Searching crystals that contain phosphorus for a chosen Debye temperature

To find which of 13 crystals that contain phosphorus reaches a Debye temperature of 1640 K, to within 10 K, the candidates go through r2SCAN calculations in the unnamed code one at a time.

The mean atomic mass of every candidate is already known and listed below.

```
candidate	structure	mean atomic mass (u)
NbP	I4_1md	61.94
In6Sb3As2P	P3m1	102.92
B6PN5	Cm	13.82
HfTiPC	P4/mmm	67.34
Ga6Sb3AsP2	Pmm2	76.71
AlP	zinc blende	28.98
Y3Sc2InP6	P3m1	54.77
AlGaIn2As2P2	Fmm2	67.27
Al4As3P	Amm2	45.46
W2P3N	Cm	79.10
GaPd5P	P4/mmm	90.40
AlGa2P3	I-4m2	43.23
GaIn3Sb2P2	Cmm2	89.96
```

The search is guided by earlier results for crystals that contain phosphorus, in which a higher mean atomic mass usually came with a lower Debye temperature. The search starts with GaPd5P, whose Debye temperature turns out to be 353 K. The value falls short, which calls for a lower mean atomic mass. Next comes B6PN5, with 13.82 u, and it yields 1638 K. That matches the target of 1640 K within the tolerance, so the search ends with this crystal.